Using PET-OMAD-S in UPET 0.3.1, I searched for the biaxial strain in the (001) plane at which the calculated density of La2ZnAgSb4 (P-4m2) equals 7.855 g/cm³ to within 0.009 g/cm³. Calculations can be carried out only at the following settings: -3, -2, -1 and 0 %.

I started the search at 0 %, which gave 7.730 g/cm³.
The value obtained so far was too low. Since stretching a crystal usually lowers its density, I chose -1 % as the next setting, which gave 7.787 g/cm³.
A straight line through the last two runs reaches the target at about -2.2 %. The nearest available setting is -2 %, which gave 7.857 g/cm³.
The result agrees with the target within the tolerance, and the search was complete after three runs.